We look for a crystal with a mean nearest-neighbour distance of 2.6029 Å, within 0.0200 Å, among 12 crystals of three elements. Candidates are calculated one at a time with HSEsol+SOC, using the unnamed code.

For each candidate, the mean atomic mass is already known and is given in the following table.

```
candidate  structure  mean atomic mass (u)
Al2Ni3Cu      P4/mmm                    49
VPdPt           Pmmm                   117
ZnGeP2         I-42d                    50
Al2CuPt3      P4/mmm                   117
LiInS2         I-42d                    46
TaNbN2          Pmma                    75
Al2CuRh3      P4/mmm                    71
Si5SnN8           Pm                    27
Ta2Al3Ni    P6_3/mmc                    84
Al2CuRu3      P4/mmm                    70
BaAsF           Cmcm                    77
ZrTaN2          Pmma                    75
```

For crystals of three elements, earlier results indicate that the mean nearest-neighbour distance is mostly larger where the mean atomic mass is higher. The choice of candidates follows this trend.

The first candidate is ZrTaN2, and its mean nearest-neighbour distance comes out at 2.2195 Å.

The result is below the target. We therefore move to a crystal with a higher mean atomic mass, namely Al2CuPt3 (117 u), which gives 2.5901 Å.

This is the crystal the search was looking for.